For 11 crystals that contain caesium I look for an elastic constant C13 of 14.30 GPa, allowing 3.00 GPa. The elastic constant C13 is calculated in SevenNet with SevenNet-0, one candidate after another. From earlier calculations, the candidates have the mean nearest-neighbour distances shown here.

```
candidate    structure  mean nearest-neighbour distance (Å)
Cs2Sn2BrCl5     I4/mmm                               3.0622
Cs2BaV4O12      P4/mmm                               1.9418
CsMgBr3           R-3m                               2.9380
CsKGeH6O6           R3                               1.2915
CsKHfH6O6           R3                               1.3154
CsNaF2            R-3m                               2.6371
CsRb3I2Br2      I4/mmm                               3.6275
Cs4TiGeCl12       R-3m                               2.6620
CsLaSn2O6       P4/mmm                               2.2360
CsLaGe2O6       P4/mmm                               2.1178
Cs3MgBr5        I4/mcm                               3.0483
```

The choice is guided by a trend seen earlier for crystals that contain caesium. Where the mean nearest-neighbour distance is larger, the elastic constant C13 is mostly lower.

For Cs3MgBr5, the first candidate, the result is 6.35 GPa. Too low. I therefore pick CsMgBr3, whose mean nearest-neighbour distance is smaller at 2.9380 Å, and obtain 8.43 GPa. Since the result lies below the target, I choose a candidate with a smaller mean nearest-neighbour distance. It is Cs4TiGeCl12 (2.6620 Å), and the result is 7.03 GPa. This goes against the rule: Cs4TiGeCl12 lies further from the target than before. So mean nearest-neighbour distance alone does not settle the matter, and I continue. Since the result lies below the target, I choose a candidate with a smaller mean nearest-neighbour distance. It is CsNaF2 (2.6371 Å), and the result is 16.04 GPa. This crystal fits 14.30 GPa, and it ends the search after four runs.